Among 13 films that contain phosphorus, the aim was to find one with an ionisation energy of 6.0 eV within 0.1 eV. The ionisation energy was calculated for one candidate at a time with r2SCAN in GPAW 26.7.0. All crystal structures had been relaxed with PBEsol before these calculations.

For each candidate, the band gap was already available from earlier calculations and is listed here.

```
candidate         crystal structure    film  band gap (eV)
Al2GaAsP2(11-20)               P3m1   7.8 Å          1.530
AlP(10-10)                 wurtzite  13.4 Å          2.081
GaP(110)                zinc blende  21.1 Å          1.332
AlGaPN(11-20)                  P3m1   5.3 Å          1.411
Al5As4P(100)                   Imm2   8.0 Å          1.532
GaInSbP(11-20)                 P3m1   6.3 Å          0.891
AlGa2P3(100)                  I-4m2   3.9 Å          2.336
SrCaPBr(110)                 P4/mmm  12.3 Å          0.789
Al2GaIn2P5(010)                  Cm   7.9 Å          1.675
Ga4InAs2P3(010)                  Cm   5.9 Å          0.567
Ga2InAs2P(11-20)               P3m1   6.1 Å          0.634
InP(110)                zinc blende  18.7 Å          1.359
GaInAsP(11-20)                 P3m1   8.1 Å          1.730
```

Among films that contain phosphorus, earlier results showed that the ionisation energy was mostly higher where the band gap was larger, and candidates were chosen accordingly.

A first calculation for GaInSbP(11-20) yielded an ionisation energy of 5.3 eV. As the last result was too low, the search moved to a larger band gap and took AlGaPN(11-20) (1.411 eV), giving 5.6 eV. According to a linear estimate, the target corresponded to a band gap of about 2.104 eV. The next candidate was AlP(10-10) (2.081 eV), which gave 6.0 eV. With this result, the crystal that was looked for had been found.